### Finding the thickness of a film with (100) faces that gives Ti3NbN4 (I4/mmm) a chosen work function

The work function of Ti3NbN4 (I4/mmm) is to be brought to 2.96 eV, within 0.01 eV, by a suitable choice of thickness of a film with (100) faces. The calculations use PBE in Quantum ESPRESSO. The choice is limited to 4.3, 6.4, 8.6 and 10.7 Å, since these are the only settings at which runs can be made.

A first run is made at 4.3 Å. It gives 2.69 eV. The first run used a setting at one end of the available range, and its result was too low. Only settings on one side of it remain, so the next run uses 6.4 Å, which gives 2.78 eV.

The value moved toward the target without reaching it. Going further, to 8.6 Å, gives 2.80 eV. The last step went the right way but not far enough, so the next run is at 10.7 Å, further on. It gives 2.96 eV. This is close enough to the target to fall within the tolerance, and the search finishes with four runs.